# Picking a crystal by its Young's modulus among crystals that contain zinc

Which of these 9 crystals that contain zinc has a Young's modulus of 239.1 GPa, within 2.0 GPa? We calculate the Young's modulus one candidate at a time with PBE+D3 in SIESTA 5.4.2. Here is the formation energy of each candidate, as found in earlier calculations.

| candidate | structure | formation energy (eV/atom) |
|---|---|---|
| ZnHg2Te3 | Imm2 | -0.207 |
| Zn2TeSe | P3m1 | -0.401 |
| Ba2ZnHgO4 | P4/mmm | -1.869 |
| MgZnAl4O8 | F-43m | -2.911 |
| ZnO | wurtzite | -1.488 |
| MgZnPF | P-6m2 | -1.361 |
| K4ZnAsP | R3m | -0.470 |
| Zn4TeSe3 | P-43m | -0.532 |
| MgZnSe2 | R3m | -0.953 |

For crystals that contain zinc, earlier results point to a pattern: when the formation energy is higher, the Young's modulus is mostly lower. We choose candidates with that in mind.

The first candidate is MgZnSe2, and its Young's modulus comes out as 52.0 GPa. The result falls short, so we pick Ba2ZnHgO4, whose formation energy is lower at -1.869 eV/atom. We get 44.1 GPa. Ba2ZnHgO4 went the wrong way despite its formation energy. So formation energy alone does not decide it, and the search goes on. Since that is too low, we choose MgZnAl4O8, with a lower formation energy of -2.911 eV/atom, and obtain 240.0 GPa. That is close enough to 239.1 GPa. This crystal is the answer, and the search took three runs.